The question is which of 10 crystals of space group I-4m2 has a band gap of 1.15 eV, within 0.07 eV. Candidates were calculated one after another with HSE06 using VASP. Prior to these calculations, the structures were relaxed with PBEsol.

The mean atomic mass of each candidate is already known and is listed below.

\begin{tabular}{lr}
\hline
candidate & mean atomic mass (u) \\
\hline
Zn2HgTe2Se & 111 \\
AlIn2Sb3 & 104 \\
In3P2N & 70 \\
Sc2InN3 & 41 \\
AlIn2As2P & 73 \\
Al5SbAs4 & 56 \\
AlIn2As3 & 80 \\
Zn5Se4S & 67 \\
GaIn2N3 & 57 \\
Be2Cd3TeS4 & 61 \\
\hline
\end{tabular}

For crystals of space group I-4m2, earlier results indicate that the band gap is mostly smaller where the mean atomic mass is higher. This was taken into account when the candidates were chosen.

The calculation for AlIn2Sb3, taken first, gave 1.00 eV.

Too low a result led to the choice of a crystal with a lower mean atomic mass, namely AlIn2As3 (80 u), which yielded 1.13 eV.

This crystal was therefore identified as the one sought, after two runs.